# Selection among crystals of space group P3m1 by longitudinal speed of sound

Here the aim was a longitudinal speed of sound of 7.570 km/s, within 0.100 km/s, among 12 crystals of space group P3m1. Each candidate was calculated in turn at the PBEsol level in CP2K. Already known for all candidates, the mean atomic mass is shown below.

| candidate | mean atomic mass (u) |
|---|---|
| SrAlSnH | 59 |
| SrAlGeH | 47 |
| Si5Sn | 43 |
| HfCdN2 | 80 |
| Si5Ge | 36 |
| SrAlSiH | 36 |
| LaLuO3 | 72 |
| WMoN2 | 77 |
| AlIn2AsP2 | 66 |
| Cd4TeSe2S | 96 |
| SiGe2 | 58 |
| Al2InN3 | 35 |

Earlier results for crystals of space group P3m1 show that those with a higher mean atomic mass mostly have a lower longitudinal speed of sound, and this trend guided the choice of candidates.

For SrAlSiH, the first candidate, the calculated longitudinal speed of sound is 5.935 km/s.

With the value below the target, we turned to Al2InN3, whose mean atomic mass is lower at 35 u, giving 7.630 km/s.

This crystal is therefore the one sought, and the search ended after two runs.